## Finding a crystal with a given substitution energy among germanium-doped crystals that contain oxygen

Which of 13 germanium-doped crystals that contain oxygen has a substitution energy of −0.821 eV, within 0.200 eV? We calculate the substitution energy one candidate at a time with PBEsol in the unnamed code.

Below, each candidate is listed with its change in volume per atom from earlier calculations.

```
candidate  crystal structure                      defect  change in volume (%)
ZnGa2O4               spinel  Ge-doped, cell of 28 atoms                  2.97
Al2NiO4               spinel  Ge-doped, cell of 56 atoms                  0.69
SrBi2O6                P-31m  Ge-doped, cell of 27 atoms                 −3.34
Ca2SnO4                 Pbam  Ge-doped, cell of 56 atoms                 −1.18
MoBi6O12                 R-3  Ge-doped, cell of 57 atoms                 −0.45
SrSnO3                  Imma  Ge-doped, cell of 30 atoms                 −2.68
CaFeP2O7                 P-1  Ge-doped, cell of 44 atoms                  1.47
Ti3PbO7               P2_1/m  Ge-doped, cell of 44 atoms                 −0.92
YGaO3                   Pnma  Ge-doped, cell of 40 atoms                  1.26
Sr3SiO                  Pnma  Ge-doped, cell of 40 atoms                  0.09
MgAlInO4                 R3m  Ge-doped, cell of 28 atoms                  2.44
TaBiO4                   P-1  Ge-doped, cell of 24 atoms                 −0.58
LaNbO4                I4_1/a  Ge-doped, cell of 48 atoms                 −0.50
```

Guiding the search is a trend seen earlier in germanium-doped crystals that contain oxygen, whose members with a larger change in volume per atom mostly show a higher substitution energy.

A first run on Ge-doped Ti3PbO7 yields 0.446 eV. With the result too high, we turn to Ge-doped SrSnO3, which has a smaller change in volume per atom (−2.68 %). Result: 0.208 eV. The value lies above the target. Next is Ge-doped SrBi2O6, whose change in volume per atom of −3.34 % is smaller, and it gives −0.867 eV. Here the search ends, since this is the crystal that was looked for.